Using PBE in Elk, we looked for the pressure at which the minimum direct gap of NaF (rock salt) equals 6.619 eV to within 0.020 eV. These calculations start from structures that had already been relaxed with PBEsol. The settings open to us are 0, 1.5, 3 and 4.5 GPa, and no runs are possible in between.

A first run at 0 GPa comes out at 6.319 eV. Since the extreme setting we began with gave a value that was too low, the search could only proceed in one direction. Running 1.5 GPa next gave 6.469 eV. A linear estimate based on the last two runs suggests about 3.0 GPa, so the next run is at 3 GPa, which comes out at 6.610 eV. This lies within the tolerance of the target, so the search ends here, after three runs.